To find which of 10 crystals of space group P3m1 that contain selenium came to a volume per atom of 33.291 Å³, within 0.400 Å³, candidates were calculated singly in GPAW with PBEsol. Below, the already known mean atomic mass is listed for every candidate.

```json
[
  {"candidate": "Cd4Hg2Se5S", "mean atomic mass (u)": 106},
  {"candidate": "Cd4Hg4Te7Se", "mean atomic mass (u)": 139},
  {"candidate": "Cd6Te3Se2S", "mean atomic mass (u)": 104},
  {"candidate": "Ag6TeSe5", "mean atomic mass (u)": 97},
  {"candidate": "Mg3Te2Se", "mean atomic mass (u)": 68},
  {"candidate": "Cu6Te2Se3S", "mean atomic mass (u)": 75},
  {"candidate": "Cu2SeS", "mean atomic mass (u)": 60},
  {"candidate": "Sn2PbTe2Se", "mean atomic mass (u)": 130},
  {"candidate": "PdPtTe2Se2", "mean atomic mass (u)": 119},
  {"candidate": "Zn3SeS2", "mean atomic mass (u)": 57}
]
```

The choice of candidates followed earlier results for crystals of space group P3m1 that contain selenium, in which a higher mean atomic mass mostly came with a larger volume per atom.

1. Zn3SeS2 was calculated first. Its volume per atom was 20.207 Å³.
2. A candidate with a higher mean atomic mass was needed because the result was too low. Sn2PbTe2Se, with 130 u, gave 29.997 Å³.
3. The value lay below the target, so Cd4Hg4Te7Se, with a higher mean atomic mass (139 u), followed. It gave 33.488 Å³.

This crystal matched the target of 33.291 Å³, and the search was ended after three runs.